Candidates among films with (100) faces with a prescribed ionisation energy

Sought: a crystal among 12 films with (100) faces whose ionisation energy is 6.0 eV, within 0.1 eV. The ionisation energy is obtained with PBEsol in GPAW, for one candidate at a time.

The following table lists the candidates together with their mean nearest-neighbour distance, taken from earlier calculations.

<table>
<tr><th>candidate</th><th>crystal structure</th><th>film</th><th>mean nearest-neighbour distance (Å)</th></tr>
<tr><td>Cd2Pb3Te5(100)</td><td>C2/m</td><td>6.4 Å</td><td>2.8696</td></tr>
<tr><td>Al2InP3(100)</td><td>I-4m2</td><td>5.9 Å</td><td>2.3904</td></tr>
<tr><td>Zn5Te4Se(100)</td><td>Imm2</td><td>6.4 Å</td><td>2.5129</td></tr>
<tr><td>GeSnO4(100)</td><td>Cmmm</td><td>12.9 Å</td><td>1.9125</td></tr>
<tr><td>Cd2TeSe(100)</td><td>Pmn2_1</td><td>8.9 Å</td><td>2.6347</td></tr>
<tr><td>AlIn4SbP4(100)</td><td>I-4</td><td>9.3 Å</td><td>2.4897</td></tr>
<tr><td>BaHfTe3(100)</td><td>Pnma</td><td>12.0 Å</td><td>2.9099</td></tr>
<tr><td>TiO2(100)</td><td>P4_2/mnm</td><td>9.2 Å</td><td>1.8499</td></tr>
<tr><td>AlIn2P3(100)</td><td>Imm2</td><td>8.1 Å</td><td>2.4099</td></tr>
<tr><td>LiGaS2(100)</td><td>Pmn2_1</td><td>13.3 Å</td><td>2.2568</td></tr>
<tr><td>Ga3In2As5(100)</td><td>C2</td><td>13.9 Å</td><td>2.5203</td></tr>
<tr><td>SnPb2TeSe2(100)</td><td>Immm</td><td>4.3 Å</td><td>2.8286</td></tr>
</table>

The choice was guided by earlier results for films with (100) faces, in which the ionisation energy is mostly lower where the mean nearest-neighbour distance is larger.

The first candidate is Ga3In2As5(100), and its ionisation energy comes out as 4.7 eV. Since the value is too low, a candidate with a smaller mean nearest-neighbour distance is chosen. LiGaS2(100) (2.2568 Å) gives 6.0 eV. The target 6.0 eV is thereby met, so this crystal was taken as the one looked for.